## Crystals that contain caesium and their Debye temperatures: finding a match

The question is which of 9 crystals that contain caesium has a Debye temperature of 167.50 K, within 3.00 K. We calculate the Debye temperature with PBEsol in VASP, one candidate at a time.

The table gives the mean atomic mass for each candidate, which we have already.

```
candidate   structure  mean atomic mass (u)
CsKCl2         P4/mmm                  60.7
Cs2CuAuO2        C2/m                  93.1
Cs2CdPbBr6     P4/mmm                 106.5
CsKBr2         P4/mmm                  83.0
CsMo2BiO8       P-3m1                  55.1
CsKI2          P4/mmm                 106.5
Cs2KLa3S6        C2/m                  76.2
Cs3NaCl4        Pm-3m                  70.4
CsBr        rock salt                 106.4
```

Among crystals that contain caesium, a higher mean atomic mass has mostly gone with a lower Debye temperature in earlier results, so we can use the mean atomic mass as a guide.

Let's begin with Cs2CuAuO2. Its Debye temperature is 115.84 K. We're under the target, so the next candidate should have a lower mean atomic mass. Cs3NaCl4 has 70.4 u, and it comes out at 151.82 K. If we draw a straight line through the last two points, the target sits at a mean atomic mass near 60.5 u. The closest remaining candidate is CsKCl2, at 60.7 u, which gives 166.88 K. Since the result is within the tolerance of the target value, this is the crystal we wanted.